At which pressure does the lattice parameter a of AlH3 (R-3c) reach 3.90 Å, within 0.02 Å? We answer this with PBEsol calculations in Quantum ESPRESSO. Runs can be performed at 0, 5, 10, 15 and 20 GPa, but not at any intermediate setting.

At 0 GPa, the first result is 4.34 Å. The value we have is too high, and pressure usually shortens the lattice parameters. This places the next run at 10 GPa, which returns 4.05 Å.

By a linear estimate the target lies near 15.2 GPa. The nearest setting we can use is 15 GPa, which gives 3.97 Å. Drawing a straight line through the latest two points puts the target near 19.4 GPa. At 20 GPa, the closest setting, the result is 3.91 Å. That result meets the target of 3.90 Å within the tolerance, and we stop after four runs.

The table below lists all runs described above, in the order in which they were made.

```
pressure (GPa)  a (Å)
0                4.34
10               4.05
15               3.97
20               3.91
```